Screening crystals of space group P3m1 for a wanted transverse speed of sound

The aim is to find which of 15 crystals of space group P3m1 has a transverse speed of sound of 2.45 km/s, within 0.09 km/s. The transverse speed of sound is calculated for one candidate at a time with r2SCAN in VASP.

The table below lists the mean nearest-neighbour distance of every candidate, taken from earlier calculations.

```
candidate  mean nearest-neighbour distance (Å)
Cd2SeS                                   2.577
TiNb2SiC4                                1.997
AlIn3As3N                                2.404
Cd2HgSe3                                 2.664
Al2InSb3                                 2.698
Si2Sn                                    2.467
Al3P2N                                   2.129
GaInP2                                   2.413
Al2InBi3                                 2.788
Ga2InP3                                  2.385
Al3As2P                                  2.412
GaIn2AsP2                                2.472
GaAlSb2                                  2.664
Al3AsPN                                  2.150
HgPb2TeS2                                2.748
```

Among crystals of space group P3m1, a larger mean nearest-neighbour distance has mostly come with a lower transverse speed of sound in earlier results. The search used this to decide which candidate to try.

1. The first candidate is GaAlSb2, and its transverse speed of sound comes out as 2.61 km/s.
2. Because this is too high, we move to a larger mean nearest-neighbour distance and calculate HgPb2TeS2, whose mean nearest-neighbour distance is 2.748 Å. This gives 1.03 km/s.
3. Since the value is too low, the next candidate is Al2InSb3, with a smaller mean nearest-neighbour distance of 2.698 Å. Its result is 2.46 km/s.

The result matches the target of 2.45 km/s within the tolerance, so this crystal is the one sought.